## Finding the biaxial strain in the (0001) plane that gives NbVSe4 (P-6m2) a chosen in-plane stress

The goal is to find the biaxial strain in the (0001) plane that gives NbVSe4 (P-6m2) an in-plane stress of -2.945 GPa, within 0.300 GPa. Calculations with PBE+D3(BJ) in GPAW are used for this. The calculations can only be done at -1.6, -0.8, +0.8 and +1.6 %.

The first run, at +1.6 %, gives 2.822 GPa. So far the result is too high. Since more stretching needs more tensile stress, the next setting should be -0.8 %. The run with -0.8 % gives -1.535 GPa. Following a straight line through the last two points, the target lies near -1.58 %. The next run is therefore at -1.6 %. It gives -3.139 GPa. The result matches -2.945 GPa within the tolerance. So the search stops after three runs.